Target: a mean nearest-neighbour distance of 2.040 Å for LaFe2BiO6 (R3), within 0.002 Å, to be reached by adjusting the biaxial strain in the (11-20) plane. Runs use PET-OMat-S+D3(BJ) in UPET. Runs are possible only at -4.5, -3, -1.5 and 0 %.

The first run, at 0 %, gives 2.075 Å. Stretching a crystal usually moves its atoms apart. With the current value too high, that points to −1.5 %, which gives 2.066 Å. Following a straight line through the last two runs, about −5.8 % should hit the target. At −4.5 %, the nearest setting available, the result is 2.039 Å. Close enough to 2.040 Å, and the search stops here.